Finding the thickness of a film with (010) faces that gives Li2Ga2Se3S (Cm) a chosen minimum direct gap

Using PBEsol in GPAW, we search for the thickness of a film with (010) faces at which the minimum direct gap of Li2Ga2Se3S (Cm) equals 2.8 eV, give or take 0.1 eV. Since calculations could be done at 3.9, 5.9, 7.9 and 9.8 Å only, the question must be answered among these values.

We begin at 7.9 Å and obtain 1.4 eV.

The value is below the target. With only one point we cannot tell the direction, so we try 5.9 Å as well, which gives 1.5 eV.

Moving in the same direction again, to 3.9 Å, gives 2.8 eV.

This meets the target: at 3.9 Å the result is 2.8 eV, after three runs in all.